We determine the share of Si replaced by Ge at which the volume per atom of CaSi2 (R-3m) reaches 22.6 Å³ within 0.1 Å³, using PET-OMat-S calculations in UPET 0.3.1. Within this study, simulations are restricted to 0, 37.5, 50, 87.5 and 100 %.

The first run, at 50 %, gives 23.5 Å³. The value exceeds the target. Since a single run gives no direction, we try 100 % next, obtaining 24.6 Å³.

The linear estimate from the last two runs is about 9 %. At 0 %, nearest to it, the result is 22.6 Å³. The result agrees with the target of 22.6 Å³ within the tolerance, and the search is complete.